Which of 12 crystals of three elements has a maximum zone-centre phonon frequency without LO shift of 326 cm⁻¹, within 20 cm⁻¹? The maximum zone-centre phonon frequency without LO shift is calculated for one candidate at a time, with PET-MAD-S 1.6+D3(BJ) in UPET. For all candidates, the mean atomic mass is known in advance. The values are as follows.

```
candidate  structure  mean atomic mass (u)
ZrTiS4          P3m1                  44.6
Hg5Se2S3         R3m                 125.7
Sn4SeS7           Pm                  64.9
Mo3Se2S4          Cm                  63.8
ZnGeBr6           R3                  77.2
YGaP2           P3m1                  55.1
HfSnS4          P2/m                  70.9
Zn6Te5S           Cm                  88.5
Zn2TeSe        P-4m2                  84.3
GeSnO4          Cmmm                  42.6
Ga3In2N5       I-4m2                  50.9
NaTaO3           R-3                  50.4
```

Among crystals of three elements, a higher mean atomic mass mostly goes with a lower maximum zone-centre phonon frequency without LO shift, according to earlier results. The search made use of this. The first calculation, for Ga3In2N5, gives 676 cm⁻¹. This exceeds the target. Zn6Te5S is chosen next, since its mean atomic mass of 88.5 u is higher. The result is 290 cm⁻¹. A straight line through the two latest results points to a mean atomic mass near 85.0 u. Zn2TeSe has a mean atomic mass of 84.3 u, the closest among those left. The result is 202 cm⁻¹. The result for Zn2TeSe goes against the rule of thumb. It lies further from the target. Factors other than the mean atomic mass matter as well. The search goes on. A lower mean atomic mass is sought next because the value is too low, and HfSnS4, with a mean atomic mass of 70.9 u, gives 339 cm⁻¹. This crystal is therefore the one sought.